### Finding the strain along [010] under uniaxial stress that gives AlGa2As3 (Imm2) its wanted uniaxial stress

At which strain along [010] under uniaxial stress does the uniaxial stress of AlGa2As3 (Imm2) reach 0.928 GPa, within 0.200 GPa? Calculations with PET-OMat-S in UPET answer this. The available runs use -1.6, -0.8, +0.8 and +1.6 %, and nothing lies in between.

At +1.6 %, the first calculation yields 1.560 GPa. At this point the value is too high. The next run uses −0.8 %, because more stretching needs more tensile stress, and it gives −0.844 GPa. The last two runs, joined by a straight line, point to about +0.97 %. At +0.8 %, the nearest available setting, we find 0.792 GPa. This lies within the tolerance, so the search stops after three runs.